A target volume per atom among crystals of space group R3m that contain molybdenum

The search looks among 10 crystals of space group R3m that contain molybdenum for one with a volume per atom of 13.00 Å³, within 0.20 Å³. Each candidate is calculated in turn with PBEsol in the unnamed code. The table below gives the known mean atomic mass of every candidate.

```
candidate,mean atomic mass (u)
TaVMoC2,70
VMoC2,43
HfMo2Si2N5,50
HfMoSiC,79
TiMoN2,43
WMoC,97
ZrNb2Co7Mo3,75
TiMoGe,72
ZrHf3Mo8,116
TiMoN,53
```

In crystals of space group R3m that contain molybdenum, the mean atomic mass and the volume per atom mostly rise together, as earlier results show. Those with a higher mean atomic mass thus tend to have a larger volume per atom. This guided the search.

First, ZrHf3Mo8 is tried. It gives a volume per atom of 17.61 Å³.

This lies above the target. A lower mean atomic mass is needed. TaVMoC2 has 70 u and gives 11.24 Å³.

A linear estimate from the last two results gives a mean atomic mass of about 83 u. The closest remaining crystal is HfMoSiC, at 79 u. Its result is 13.96 Å³.

From the last two results, a linear estimate gives a mean atomic mass of about 76 u. The next candidate is ZrNb2Co7Mo3, with 75 u. It gives 12.94 Å³.

The crystal meets the condition. The search took four runs.